There are 10 crystals that contain strontium to choose from, and the one wanted has a formation energy of -2.76 eV/atom, to within 0.05 eV/atom. Its formation energy is found by calculations with LDA in VASP 6.6.1, done for one candidate after another. The following table shows the volume per atom of the candidates, which is known from earlier calculations.

```
candidate           structure  volume per atom (Å³)
SrTiSeO2                 Pmm2                 16.75
Sr2CuBrO2                R-3m                 21.01
SrZrO3       cubic perovskite                 13.81
Sr2TiPbO6               Fm-3m                 13.16
Sr2NbGaO6              P4/mmm                 12.07
SrHfGa10Co2              Pmmm                 16.04
Sr2HfTiO6              P4/mmm                 12.48
SrSnO3                 P4/mbm                 12.94
SrCaZnWO6                  Pc                 11.69
SrHfO3                 P4/mbm                 13.14
```

Earlier results for crystals that contain strontium show that those with a larger volume per atom mostly also have a higher formation energy. This was used to guide the choice of candidates.

Sr2HfTiO6 is calculated first, with a result of -3.66 eV/atom. The value is too low. The next choice is therefore SrHfGa10Co2, which has a larger volume per atom of 16.04 Å³, and its result is -0.38 eV/atom. A straight line through the two latest results points to a volume per atom near 13.46 Å³. The remaining candidate closest to this is Sr2TiPbO6 (13.16 Å³). The calculation yields -2.77 eV/atom. After three runs, Sr2TiPbO6 is found to meet the target, with -2.77 eV/atom.